Calculations with PBE+D3(BJ) in VASP 6.6.1 are used to identify which of 10 crystals that contain tungsten has a formation energy of -0.98 eV/atom, within 0.03 eV/atom. The candidates are treated one at a time.

The table below gives, for each candidate, the volume per atom from earlier calculations.

| candidate | structure | volume per atom (Å³) |
|---|---|---|
| Nb3WTeSe7 | P3m1 | 21.43 |
| VWS4 | P-6m2 | 16.94 |
| W2SeS3 | P2_1/m | 18.07 |
| ZrWSe2S2 | P3m1 | 20.61 |
| WMo3Se3S5 | P3m1 | 18.17 |
| WMoTeS3 | Imm2 | 19.23 |
| W3SnTe5Se3 | Pm | 23.99 |
| TiW3Se2S6 | P3m1 | 18.15 |
| WTeSe | R3m | 22.07 |
| Ti2NbWS8 | P-6m2 | 18.13 |

In earlier results for crystals that contain tungsten, the volume per atom and the formation energy mostly rise together: a larger volume per atom goes with a higher formation energy. This is used to select candidates.

1. For WTeSe, the first candidate, the calculated formation energy is -0.28 eV/atom.
2. The result lies above the target. Moving to a smaller volume per atom, the next candidate is VWS4, at 16.94 Å³, and it gives -0.97 eV/atom.

The result matches the target of -0.98 eV/atom, so this is the crystal that was looked for.